To find which of 14 crystals that contain cadmium has a band gap of 0.52 eV within 0.06 eV, I calculated the candidates one by one with LDA in CP2K.

Earlier calculations provide the formation energy for each candidate, as listed in the following table.

| candidate | structure | formation energy (eV/atom) |
|---|---|---|
| In2CdO4 | spinel | -1.6462 |
| Cd5Te4S | Imm2 | -0.4135 |
| ZnCd2SnO4 | Pmm2 | -1.2407 |
| Cd4PbTe4Se | R3m | -0.3145 |
| CdSnI3Br | Cm | -0.9248 |
| CdSe3N | C2/m | 0.2303 |
| CaCd | CsCl type | -0.3930 |
| CdGe2I6 | P-3m1 | -0.7739 |
| Cd2SeS | P4/nmm | -0.5128 |
| GaCd2AgSe4 | I-42m | -0.4655 |
| CdSnO3 | Cm | -1.4822 |
| Cd2AsBr | P3m1 | -0.3609 |
| Cd4Te3Se | Amm2 | -0.3958 |
| Cd4TeSe2S | Pm | -0.5012 |

In earlier results for crystals that contain cadmium, the ones whose formation energy is higher mostly have a band gap that is smaller. This trend, which I apply only within crystals that contain cadmium, guided the choice.

Starting with CdSe3N, I obtain 0.00 eV. The value is below the target. Moving to a lower formation energy, I calculated Cd4PbTe4Se, whose formation energy is -0.3145 eV/atom, and found 0.52 eV. With this result, the crystal meets the target value 0.52 eV, and no further candidates were needed.